Which of the crystals that contain indium has the band gap we want

Out of 10 crystals that contain indium, we look for one with a band gap of 0.44 eV, within 0.10 eV, and compute the band gap one candidate at a time with SCAN in VASP. We don't relax the structures in these runs. That step uses r2SCAN, a different method, and happens first. We already know the mean atomic mass of every candidate, so we list it here:

```
candidate     structure  mean atomic mass (u)
LaInO3             Pnma                 60.35
AlGa5In2As8          Cm                 75.29
Ga2InAgS4          I4/m                 61.30
AlGaIn2N4           R3m                 47.80
In3Ni2Cu3Pd4       P3m1                 89.85
GaIn3Sb2As2          Cm                100.94
In3As2P          C222_1                 87.55
LaInAg2         Heusler                117.37
ScInN2           P4/nmm                 46.95
NaInS2            I-42d                 50.48
```

We lean on a trend from earlier results. In crystals that contain indium, the ones with a higher mean atomic mass mostly show a smaller band gap, and that tells us where to look.

First up is LaInAg2. It comes out at 0.00 eV. Since we're below the target, we try GaIn3Sb2As2, with its lower mean atomic mass of 100.94 u. It gives 0.00 eV. The result is below the target, so we go for a lower mean atomic mass. With In3Ni2Cu3Pd4, at 89.85 u, we get 0.00 eV. That lands too low. We choose AlGa5In2As8, which has a lower mean atomic mass of 75.29 u, and get 0.30 eV. Fitting a straight line to the last two results, we land at a mean atomic mass of roughly 68.50 u. Among those left, Ga2InAgS4 is closest with 61.30 u, and it gives 0.45 eV. So this is the crystal we are looking for, and we stop after five runs.